Adjusting biaxial strain in the (001) plane to reach a set density for Y2C3N6 (C2/m)

Task: find the biaxial strain in the (001) plane at which the density of Y2C3N6 (C2/m) reaches 3.710 g/cm³, within 0.010 g/cm³. Calculations use PBEsol in the unnamed code. The available settings are limited to -2.4, -1.2, 0, +1.2 and +2.4 %, and no runs are possible in between.

At 0 %, the first calculation yields 3.603 g/cm³. Status: the value is too low. It is known that stretching a crystal usually lowers its density. Setting -2.4 % lies on the side this indicates, and its result is 3.748 g/cm³. The target lies between the results at -2.4 % and 0 %. The next run, at -1.2 %, gives 3.675 g/cm³. Outcome: no setting found. The results for the neighbouring settings -2.4 % and -1.2 % enclose the target, 3.710 g/cm³, but each lies outside the tolerance. Of the two, -1.2 % comes closest with 3.675 g/cm³, and interpolating linearly gives the target at roughly -1.8 %.

The following table records each of the runs above in the sequence in which they were made.

```
strain (%)  density (g/cm³)
0                     3.603
-2.4                  3.748
-1.2                  3.675
```